# Selecting a crystal from crystals of space group P-3m1 that contain silicon by its formation energy

The question in this part is which of 14 crystals of space group P-3m1 that contain silicon has a formation energy of -0.46 eV/atom, within 0.09 eV/atom, where the formation energy is calculated for one candidate at a time with MACE-MPA-0 in MACE 0.3.16. The mean nearest-neighbour distance of each candidate is already known from earlier calculations and is listed in the table below.

| candidate | mean nearest-neighbour distance (Å) |
|---|---|
| Cs2SiPbO4 | 2.453 |
| NiSi2 | 2.372 |
| Ta2Co3Si4 | 2.341 |
| Mg2Cu4SiSn | 2.467 |
| SrSi2Pb2 | 2.929 |
| Ca2SiO4 | 1.814 |
| Fe3Ni2Ir4Si3 | 2.409 |
| Si3Sn | 2.433 |
| CoIr2Si6 | 2.383 |
| Co2PtSi6 | 2.313 |
| SiSn | 2.559 |
| SnSiO4 | 1.745 |
| HfTa2SiC2 | 2.298 |
| ZrTa2SiC2 | 2.303 |

The choice of candidates was guided by earlier results for crystals of space group P-3m1 that contain silicon, which show that those with a larger mean nearest-neighbour distance mostly have a higher formation energy as well.

1. I started with Si3Sn, and its formation energy comes out as 0.13 eV/atom.
2. Since the result is too high, I chose a crystal with a smaller mean nearest-neighbour distance next, namely HfTa2SiC2 (2.298 Å), and it gives -0.62 eV/atom.
3. A straight line through the last two results puts the target at a mean nearest-neighbour distance of about 2.327 Å. Of the remaining candidates, Co2PtSi6 comes closest with 2.313 Å, and it gives -0.47 eV/atom.

This meets the target of -0.46 eV/atom within the tolerance, so the search ends with this crystal after three runs.